Crystals of space group R3m: selection by density

For 13 crystals of space group R3m, the question is which one reaches a density of 3.487 g/cm³ within 0.070 g/cm³. One candidate after another is calculated with GFN1-xTB, using tblite 0.8.0.

For all candidates, the mean atomic mass is known already, as listed here.

```
candidate    mean atomic mass (u)
Al4As2PN                     37.8
In7Sb2P5                     85.9
Al2Ga3BiAs4                  77.2
Al5As4P                      46.6
Si6Ge2PbC5                   41.5
NbSi7C8                      24.1
B5As4P                       38.5
Ga5As4P                      67.9
Ga5As2P2N                    57.4
Al7As5P2                     44.7
Al7As3P4                     38.4
SiGe                         50.4
Al7As6P                      47.8
```

Earlier results for crystals of space group R3m show that those with a higher mean atomic mass mostly have a higher density, and this guides the choice. The first candidate is Al2Ga3BiAs4, with a calculated density of 5.004 g/cm³. Too high a result leads to Si6Ge2PbC5, a candidate with a lower mean atomic mass (41.5 u). The calculation gives 4.459 g/cm³. A lower mean atomic mass is needed after this high result, and NbSi7C8, at 24.1 u, is calculated next, giving 3.451 g/cm³. With this value inside the tolerance, the search is complete after three runs.